## Tuning the density of KClO4 (F-43m) through the pressure

The pressure is varied until the density of KClO4 (F-43m) lies within 0.02 g/cm³ of 2.23 g/cm³. The density is obtained with PBE in GPAW 26.7.0. Only the settings 0, 1.5, 3 and 4.5 GPa are available for calculation.

Starting at 0 GPa, the result is 2.06 g/cm³. The last result was too low. The relevant physical fact is that pressure raises the density. Accordingly, 1.5 GPa was chosen next. This run gave 2.23 g/cm³. This is within the tolerance. The search is complete.